To find out at which biaxial strain in the (0001) plane the mean nearest-neighbour distance of Si7Sn (P3m1) equals 2.438 Å to within 0.001 Å, a series of GFN1-xTB calculations was run in tblite. Only the settings -1, 0, +1 and +2 % were available for the runs.

I started with a run at 0 %, which gives 2.431 Å.
It is known that stretching a crystal usually moves its atoms apart. As the current value was too low, this pointed towards +2 %, and that run returned 2.444 Å.
Drawing a straight line through the last two results, the target would be reached at about +1.1 %. The closest setting available is +1 %, and it gives 2.438 Å.
This value is sufficiently close to the target, and so no further runs were needed.